Calculations with MACE-MPA-0 in MACE search 10 crystals of space group P-3m1 for a maximum zone-centre phonon frequency without LO shift of 322.43 cm⁻¹, within 10.00 cm⁻¹, one candidate at a time.

The following table reports the mean nearest-neighbour distance of each candidate as known from earlier calculations.

```
candidate   mean nearest-neighbour distance (Å)
RuMo2Si6                                 2.4279
Ba3ZrNb2O9                               2.2546
Ba3ZrRu2O9                               2.2043
LuYO3                                    2.2530
LiInTl2Cl6                               2.7031
CoPt2Si6                                 2.3842
In2AgAu2                                 2.8315
ZrTa2B3                                  2.3292
K2HfPbO4                                 2.3121
Co2NiCu3                                 2.5045
```

The search draws on a trend among crystals of space group P-3m1: in earlier results, those with a larger mean nearest-neighbour distance mostly show a lower maximum zone-centre phonon frequency without LO shift.

First in line is K2HfPbO4, with a calculated maximum zone-centre phonon frequency without LO shift of 418.05 cm⁻¹.

The value lies above the target, and RuMo2Si6, with a larger mean nearest-neighbour distance of 2.4279 Å, comes next. The calculation yields 378.02 cm⁻¹.

Since the value is too high, the search moves to Co2NiCu3, whose mean nearest-neighbour distance is larger at 2.5045 Å. Its result is 248.17 cm⁻¹.

This search ends without success. Judging by the guiding rule and the results to date, the wanted crystal should show a mean nearest-neighbour distance from 2.4279 Å to 2.5045 Å. The candidates not yet tried all lie outside that interval. The closest value comes from RuMo2Si6: 378.02 cm⁻¹.